Worked exercise: searching crystals that contain indium for a given mean nearest-neighbour distance

Which of 10 crystals that contain indium has a mean nearest-neighbour distance of 2.6771 Å, within 0.0200 Å? The mean nearest-neighbour distance is calculated with r2SCAN+rVV10 in the unnamed plane-wave code, one candidate at a time.

The following table gives the known mean atomic mass of each candidate.

```
candidate   structure  mean atomic mass (u)
In2Ag3BiO6       C2/m                    72
InAgAu2         I-4m2                   154
In8MoSe6S        P3m1                    95
Al3GaInSb5        R3m                    87
GaInCu2O4       P-3m1                    47
InNi        CsCl type                    87
Sc4InBAs6        P3m1                    63
InNi4Ge3        Im-3m                    71
LiInS2          I-42d                    46
Sc2InN3        P4/mmm                    41
```

Earlier calculations on crystals that contain indium show that the mean nearest-neighbour distance mostly increases with the mean atomic mass. This rule, which we apply only to crystals that contain indium, guides the choice. Our first choice is InNi4Ge3, which gives 2.5739 Å. We are below the target, so we move to Al3GaInSb5, with a higher mean atomic mass of 87 u. Its result is 2.6719 Å. Al3GaInSb5 meets the target with 2.6719 Å, after two runs.